**Looking for the right Young's modulus among crystals that contain lithium**

The search here runs through 9 crystals that contain lithium, looking for a Young's modulus of 128 GPa within 3 GPa. Each candidate is calculated in turn with PET-MAD-S 1.6, using UPET 0.3.1.

Previous calculations supply the mean nearest-neighbour distance for all of the candidates, collected here.

| candidate | mean nearest-neighbour distance (Å) |
|---|---|
| Na3Li3P2 (P3m1) | 2.67 |
| LiCuBrF (R3m) | 2.14 |
| Li2In2SeS3 (C2) | 2.46 |
| NaLi4F5 (R-3m) | 2.05 |
| LiPSe2 (Cc) | 2.37 |
| LiF (rock salt) | 2.00 |
| Li3Zn2Bi2 (C2/m) | 2.72 |
| Li2MoGeS6 (R-3) | 2.39 |
| Li2HgPbTe4 (I-42m) | 2.76 |

Earlier results for crystals that contain lithium show that those with a larger mean nearest-neighbour distance mostly have a lower Young's modulus, which helps guide the choice.

The search starts with Li2HgPbTe4, which gives 23 GPa. To bring the value up, a crystal with a smaller mean nearest-neighbour distance is chosen: LiF, at 2.00 Å. It gives 126 GPa. That matches the target of 128 GPa, so this crystal is the one sought.